## Determination of the biaxial strain in its plane at which MoTeSe (single layer) attains a target minimum direct gap

The aim was to find the biaxial strain in its plane for which the minimum direct gap of MoTeSe (single layer) equals 1.03 eV to within 0.02 eV. To this end, r2SCAN calculations were run with VASP. Runs are available at 0, +1.2, +2.4 and +3.6 % only.

Initially, +3.6 % was used, and 0.98 eV was obtained. A value below the target was obtained in the first run, which used a setting at one end of the range. The search is therefore continued on the one remaining side, with +2.4 %. The result is 1.06 eV. The target of 1.03 eV is bracketed by the results for +2.4 % and +3.6 %, two neighbouring settings, yet it is not met within the tolerance by either. Of the two, +2.4 % comes closest, with 1.06 eV. If a straight line is drawn between the results, the target is reached at about +2.9 %.